Which of 12 crystals of space group P2/m has a transverse speed of sound of 0.823 km/s, within 0.090 km/s? The candidates are calculated one by one with PET-OMAD-S in UPET.

Values of the volume per atom, known from earlier calculations, are tabulated below for all candidates.

```
candidate  volume per atom (Å³)
TaW3                     16.110
ZrHf2TiN4                11.016
Ge3TeSe2                 22.945
NbWMo2                   15.905
Sn3TeSe2                 27.947
TaWMo2                   15.931
HfTa2NbC4                11.236
Hf5Nb3N8                 11.088
TaW6Mo                   15.863
Ta5Nb                    17.654
Cu5Pt                    12.084
GePb3                    27.934
```

Within crystals of space group P2/m, earlier results show a lower transverse speed of sound mostly accompanying a larger volume per atom, which guides the selection.

For TaW3, the first candidate, the calculated transverse speed of sound is 2.284 km/s. As the value exceeds the target, the next candidate is chosen with a larger volume per atom. This is GePb3 (27.934 Å³), which yields 0.874 km/s. This crystal is therefore the one sought, and the search ends.